**NaAlBrN (R3m): reaching a target mean nearest-neighbour distance by varying the pressure**

The aim is a mean nearest-neighbour distance of 2.0734 Å for NaAlBrN (R3m), within 0.0020 Å, by changing the pressure. Each setting was calculated with PET-MAD-S 1.6, using UPET 0.3.1. Keep in mind that we can only run the calculations at 0, 1, 2 and 3 GPa, so the answer has to be one of those settings.

I started at 1 GPa, which gives 2.0956 Å. The current result is too high, and pressure usually brings the atoms closer together. Putting those two together, the next setting to try was 2 GPa. It gave 2.0838 Å. A straight line through the last two runs reaches the target at about 2.9 GPa. The nearest setting available is 3 GPa, which gives 2.0730 Å. That is close enough to 2.0734 Å, so no further runs were needed.